# The volume per atom of Si3C (R3m) as a function of strain along [0001] under uniaxial stress

At which strain along [0001] under uniaxial stress the volume per atom of Si3C (R3m) reaches 14.514 Å³, within 0.005 Å³, is determined below by a series of PET-OMAD-S calculations in UPET. The available runs are restricted to the settings -3, -2, -1 and 0 %.

A first calculation at 0 % gives 14.530 Å³. As the current value is too high and stretching a crystal usually gives it more volume, the search moves to -2 %. The result there is 14.479 Å³. Drawing a straight line through the two most recent results gives about -0.6 % for the target. The run at -1 %, the nearest available setting, gives 14.514 Å³. With this result the target of 14.514 Å³ is met within the tolerance, and the search ends.